# Screening crystals of three elements by longitudinal speed of sound

We search 11 crystals of three elements for a longitudinal speed of sound of 9.33 km/s, within 0.10 km/s. Candidates are calculated one by one with PET-OMat-S in UPET.

Earlier calculations give the volume per atom of each candidate:

| candidate | volume per atom (Å³) |
|---|---|
| Pb7Te2S5 (C2/m) | 29.357 |
| Al3As2N (I-4m2) | 18.169 |
| PdPtSi (half-Heusler) | 15.684 |
| NbNiPt (Imm2) | 14.740 |
| SnPbO3 (cubic perovskite) | 14.061 |
| HfWO4 (Pc) | 11.891 |
| MnSiO4 (Cmmm) | 8.832 |
| ScZnCu (Cmcm) | 16.391 |
| MnMoH (P3m1) | 9.611 |
| PtGeO2 (R-3m) | 12.690 |
| AlAgTe2 (P-3m1) | 25.451 |

A guide for crystals of three elements: when the volume per atom is larger, the longitudinal speed of sound is mostly lower. Earlier results show this.

Pb7Te2S5 is tried first. Its longitudinal speed of sound is 3.18 km/s. That is too low. So we take a crystal with a smaller volume per atom: MnSiO4, at 8.832 Å³. It gives 9.33 km/s. That matches the target of 9.33 km/s. The search ends here.